The question is which of 12 crystals of three elements has a transverse speed of sound of 2.17 km/s, within 0.10 km/s. The transverse speed of sound is calculated for one candidate at a time with PET-OMat-S+D3(BJ) in UPET 0.3.1.

Each candidate's mean atomic mass is known beforehand and shown below.

| candidate | structure | mean atomic mass (u) |
|---|---|---|
| InAlSb2 | P-4m2 | 96 |
| HfSO | P2_13 | 76 |
| Ga5AsP4 | Imm2 | 55 |
| Cd2AsP3 | C2 | 65 |
| B2PN | Cm | 17 |
| Al4AsP3 | P-43m | 34 |
| Hf5GeN8 | Pm | 77 |
| CdPbAs2 | I-42d | 117 |
| Mg4Te3S | Cm | 64 |
| AlInBi2 | P-4m2 | 140 |
| Hg4Te3Se | P3m1 | 158 |
| Ba6GeO8 | Fm-3m | 68 |

In crystals of three elements, the mean atomic mass and transverse speed of sound have tended to move in opposite directions in earlier results: a higher mean atomic mass mostly means a lower transverse speed of sound. That guides the search.

Starting with Hg4Te3Se, the calculated transverse speed of sound is 1.24 km/s. That is too low, so the next candidate should have a lower mean atomic mass: AlInBi2, with 140 u. It gives 1.60 km/s. Fitting a straight line to the last two results suggests a mean atomic mass of about 112 u. Among the remaining candidates, CdPbAs2 (117 u) is nearest, and it gives 1.42 km/s. CdPbAs2 does not follow the rule of thumb: its result is further from the target. So other factors besides the mean atomic mass play a role. Since the result is too low, I moved to a crystal with a lower mean atomic mass, namely Hf5GeN8 (77 u), which gives 2.33 km/s. Since the result is too high, I moved to a crystal with a higher mean atomic mass, namely InAlSb2 (96 u), which gives 2.07 km/s. So this is the one, and the search ends after five runs.